At which share of Ti replaced by Si does the volume per atom of TiO2 (P4_2/mnm) reach 9.9 Å³, within 0.1 Å³? We answer this with rigid-ion Morse calculations in LAMMPS 22 Jul 2025. Calculations are available only at 0, 25, 50, 75 and 100 %.

The first run, at 50 %, gives 9.4 Å³.

A second point is needed, as the value is too low and its trend unknown. At 0 %, it is 10.5 Å³.

A linear estimate from the last two runs points to about 27 %. We run the nearest setting, 25 %, and obtain 9.9 Å³.

This is within tolerance, and the search ends.